Minimum direct gap of BaAlSiH (P3m1) as a function of biaxial strain in the (0001) plane

For BaAlSiH (P3m1), the minimum direct gap depends on the biaxial strain in the (0001) plane. Using rSCAN in Quantum ESPRESSO 7.5, we search for the biaxial strain in the (0001) plane that gives 1.425 eV, within 0.006 eV. The geometries used here come from an earlier relaxation with PBE. Consider only -1, -0.5, 0, +0.5 and +1 %, since runs at any other setting are not possible here.

The run at 0 % returns 1.358 eV. Since the value is too low and one run does not fix the direction, a second point is taken at -0.5 %. It gives 1.385 eV. A straight line through the last two runs reaches the target at about -1.24 %. The nearest available setting is -1 %, which gives 1.423 eV. The result is within the tolerance of the target value, so no further run is needed. The search took three runs.